The thickness of a film with (100) faces at which the band gap of InAg2BS4 (I-4) equals 1.29 eV, to within 0.01 eV, is found by calculations in the unnamed code with r2SCAN+D4. Admissible settings: 5.5, 8.3, 11.1 and 13.9 Å. No intermediate values can be computed.

The first run, at 8.3 Å, gives 1.45 eV.

The value lies above the target. With only one run, the direction is unknown, so 13.9 Å is tried next. It yields 1.57 eV.

Wrong direction. The next run, at 5.5 Å on the other side, gives 1.29 eV.

The tolerance is met, so no further run is needed.